The aim of this experiment is to find the pressure at which BaSnO3 (cubic perovskite) has a volume per atom of 13.7 Å³, with a tolerance of 0.1 Å³. The runs use PBE in VASP. We can perform runs at 0, 5, 10 and 20 GPa, but at no other settings.

Run 1 is made at 0 GPa. It gives 14.6 Å³. The value so far is too high. Since pressure lowers the volume per atom, the next run moves to 5 GPa, which gives 14.1 Å³. The last two runs, joined by a straight line, point to roughly 9.0 GPa. The closest setting that can be used is 10 GPa, and it yields 13.7 Å³. At 10 GPa, with 13.7 Å³, the target is met, after three runs in total.